# Solving for the strain along [001] under uniaxial stress at which TaCo2 (cubic Laves) reaches a target mean nearest-neighbour distance

At which strain along [001] under uniaxial stress does the mean nearest-neighbour distance of TaCo2 (cubic Laves) come to 2.482 Å, within 0.002 Å? We answer this with CHGNet 0.3.0 calculations in the chgnet package. Only the following settings can be computed: 0, +1.2, +2.4 and +3.6 %.

At 0 %, the first run yields 2.517 Å. An extreme setting was tried first. The value there is too high. Only one direction is left open. Setting +1.2 % is run next. It yields 2.506 Å. Draw a straight line through the last two points. It meets the target near +3.8 %. At +3.6 %, the closest setting, we get 2.483 Å. The target of 2.482 Å is met within the tolerance. The search stops here.